# Finding the biaxial strain in its plane at which W2SeS3 (single layer) reaches a chosen minimum direct gap

The aim here is to find the biaxial strain in its plane at which the minimum direct gap of W2SeS3 (single layer) reaches 1.723 eV, within 0.020 eV. This is done with calculations using PBEsol in VASP. It should be kept in mind that runs are possible only at 0, +0.75, +1.5 and +3 %.

The value at 0 %, the first setting tried, is 1.837 eV. Since the first result was too high and it came from the setting at the very end of the range, the search had to move in the only direction left. This led to +0.75 %, which gave 1.759 eV.

The direction was right, but the step was not large enough, so +3 % is tried next and gives 1.490 eV. With the target between the results for +0.75 % and +3 %, the setting +1.5 % is tried next. It gives 1.676 eV. The search ends without a match. The results for +0.75 % and +1.5 % bracket the target of 1.723 eV, but both are outside the tolerance, and there is no setting between them. The nearest result is 1.759 eV, from +0.75 %. Drawing a straight line between the two results gives an estimate of about +1.08 % for the target.